The task is to pick out, from 9 crystals of space group R3m, a crystal whose mean nearest-neighbour distance is 3.14 Å within 0.04 Å. Each candidate is calculated in turn with PET-OMat-S, using UPET.

The table below gives the known mean atomic mass of each candidate.

| candidate | mean atomic mass (u) |
|---|---|
| InBPN | 42.65 |
| KTiSe2 | 61.23 |
| BeSiP2 | 24.76 |
| Cd2SnPb2Te5 | 139.59 |
| Be2Cd5S7 | 57.46 |
| InBBiAs | 102.38 |
| NaNbO3 | 32.78 |
| VSiC2 | 25.76 |
| CoPt2IrSi8 | 72.17 |

In earlier results for crystals of space group R3m, the ones with a higher mean atomic mass were mostly also the ones with a larger mean nearest-neighbour distance, and that guided the order of the search. Starting with CoPt2IrSi8, the result was 2.40 Å. Too low, so the search moved to a higher mean atomic mass. The next candidate, Cd2SnPb2Te5 with 139.59 u, gave 3.15 Å. Since that is close enough to 3.14 Å, this crystal is the one the search was meant to find, and the search ends after two runs.